Among crystals of three elements, one with the right effective electron mass

Among 9 crystals of three elements, we look for one whose effective electron mass is 0.93 mₑ, give or take 0.03 mₑ, using AM05 in SIESTA 5.4.2 to calculate one candidate after another. Before these calculations, the crystal structures were relaxed with PBE. The following table lists the minimum direct gap of the candidates, known from earlier calculations.

| candidate | structure | minimum direct gap (eV) |
|---|---|---|
| LiInBr2 | P4/mmm | 1.63 |
| ZnSiO3 | C2/m | 2.71 |
| LaLuO3 | P-3m1 | 3.19 |
| Al2GaSb3 | Imm2 | 0.77 |
| Si2CO6 | C222 | 5.92 |
| GaInO3 | Cm | 0.98 |
| Si2SnO6 | C222 | 3.17 |
| Sr3Ti2O7 | I4/mmm | 2.14 |
| SnPb2O4 | P4_2/mbc | 2.01 |

The search is guided by earlier results for crystals of three elements, in which a larger minimum direct gap usually came with a larger effective electron mass.

We begin with Sr3Ti2O7. Its effective electron mass comes out as 0.58 mₑ.

The value is below the target, so the next choice is Si2SnO6, with a larger minimum direct gap of 3.17 eV, and it gives 0.63 mₑ.

That is too low, so the next candidate should have a larger minimum direct gap: LaLuO3 (P-3m1), at 3.19 eV. It gives 1.68 mₑ.

With a target of 0.93 mₑ, the search comes up empty. Judging by the results and the rule that shaped the search, a suitable crystal would need a minimum direct gap between 3.17 eV and 3.19 eV. Among the candidates not yet tried, none lies in that band. The nearest result remains that of Si2SnO6, at 0.63 mₑ.